Tuning the density of Al10CoMo (R-3) through the biaxial strain in the (0001) plane

For Al10CoMo (R-3), the biaxial strain in the (0001) plane is varied until the density reaches 3.836 g/cm³ within 0.006 g/cm³, with each run calculated by PBEsol in VASP. The choice is limited to 0, +0.8, +1.6 and +2.4 %, because runs were possible only at these settings.

A first run at 0 % results in 3.966 g/cm³.

Up to this point the value was too high. It is known that stretching a crystal usually lowers its density, so the search moved to +1.6 % and obtained 3.881 g/cm³.

From a straight line through the last two runs, the target should be reached near +2.45 %. The run at +2.4 %, the nearest available setting, gives 3.840 g/cm³.

The difference from the target is within the tolerance, and the search was complete after three runs.